## Searching sheets that contain cadmium for a wanted ionisation energy

Which of 9 sheets that contain cadmium has an ionisation energy of 5.75 eV, within 0.08 eV? We calculate the ionisation energy for one candidate at a time. Each run uses r2SCAN in VASP 6.6.1. The structures used here come from an earlier relaxation with PBEsol. The table below lists the band gap of each candidate from earlier calculations.

| candidate | band gap (eV) |
|---|---|
| CdGeCl6 | 3.1 |
| CdGeBr2Cl4 | 2.6 |
| CdSnAs2S6 | 1.3 |
| MnCdCl4 | 3.1 |
| CdGeBr6 | 1.9 |
| CdGeBr4Cl2 | 2.2 |
| Sc2CdSe4 | 1.6 |
| CdSnP2S6 | 2.1 |
| CdSnSb2S6 | 1.1 |

Earlier results for sheets that contain cadmium show a trend. Those with a larger band gap mostly have a higher ionisation energy. We use this to choose the next candidate.

We begin with CdGeBr2Cl4, which gives 7.69 eV.

This is too high. So we pick a crystal with a smaller band gap: CdSnSb2S6, with 1.1 eV. It gives 5.79 eV.

This is the crystal we were looking for. The search stops here.